For Si3GeO8 (P3), we vary the biaxial strain in the (10-10) plane and calculate the density with PET-OMat-S in UPET until it meets 2.34 g/cm³, within 0.01 g/cm³. Only the settings -1, 0, +1 and +2 % are available for runs.

The search begins at 0 %, with a result of 2.37 g/cm³. The current result is too high, and stretching a crystal usually lowers its density. The next run therefore uses +2 % and yields 2.29 g/cm³.

From a linear estimate on the last two points, the target lies at about +0.8 %. The run at the nearest setting, +1 %, gives 2.34 g/cm³. The target of 2.34 g/cm³ is met within the tolerance, so no further run is needed.